Tuning the density of Ba2LaRuO6 (P-1) by biaxial strain in the (100) plane

Calculations with r2SCAN+rVV10 in the unnamed code were used to determine at which biaxial strain in the (100) plane the density of Ba2LaRuO6 (P-1) came to 6.47 g/cm³, within 0.01 g/cm³. Runs could be performed only at -0.5, 0, +0.5 and +1 %.

At 0 %, the first run gave 6.53 g/cm³. The value so far was too high. Since stretching a crystal usually lowers its density, the next run used +1 %, which gave 6.47 g/cm³. Since this fell within the tolerance, the search stopped after two runs.